The question is which of 9 crystals that contain sulfur has a volume per atom of 24.4 Å³, within 0.5 Å³. The volume per atom is calculated with PET-OMat-S in UPET 0.3.1, one candidate at a time. Each candidate's mean atomic mass is already available and listed here.

```
candidate	structure	mean atomic mass (u)
Cd5PbS6	C2/m	80.13
Cd2HgTe2S	P3m1	118.78
CdCu2SiS4	I-42m	49.48
MgSnSeS	Pmm2	63.51
BaLa3P3S	P-6m2	84.88
MgBe3HgS5	R3m	41.22
Li6Sb2Se3S3	P1	44.16
LiGaS2	R3m	35.20
Be3HgTe2S2	P3m1	68.37
```

To pick the next candidate, it helps that earlier results for crystals that contain sulfur show the volume per atom mostly rising with the mean atomic mass: a higher mean atomic mass tends to mean a larger volume per atom.

First up is LiGaS2, which gives 20.6 Å³. With the last result too low, Li6Sb2Se3S3 follows (mean atomic mass 44.16 u, which is higher), and it gives 22.1 Å³. A straight line through the last two results puts the target at a mean atomic mass of about 57.90 u. Of those left, MgSnSeS comes nearest (63.51 u), and it gives 24.6 Å³. This crystal matches 24.4 Å³ within tolerance, which ends the search.